**Target density for CuW (P4/nmm): a search over biaxial strain in the (100) plane**

At which biaxial strain in the (100) plane does the density of CuW (P4/nmm) come to 14.42 g/cm³, within 0.02 g/cm³? Calculations with PET-MAD-S 1.6, run in UPET, are used to settle this. The available settings are -1.6, -0.8, 0, +0.8 and +1.6 %, and runs at any other setting are not possible.

The first run, at −0.8 %, gives 14.67 g/cm³. The latest result is too high. The next setting is taken from the side indicated by the fact that stretching a crystal usually lowers its density, so the search proceeds to 0 %, where the value is 14.56 g/cm³.

A linear estimate based on the last two runs gives about +1.02 %, and the run at the nearest available setting, +0.8 %, results in 14.46 g/cm³. Continuing in the same direction, which proved correct but insufficient, the run at +1.6 % yields 14.36 g/cm³. The settings +0.8 % and +1.6 % are neighbours among those available, and the target of 14.42 g/cm³ lies between their results, yet neither result falls within the tolerance. The closest is +0.8 %, with 14.46 g/cm³. A straight line between the two results reaches the target at about +1.12 %.

The table below lists every run described above, in the order in which it was made.

| strain (%) | density (g/cm³) |
|---|---|
| −0.8 | 14.67 |
| 0 | 14.56 |
| 0.8 | 14.46 |
| 1.6 | 14.36 |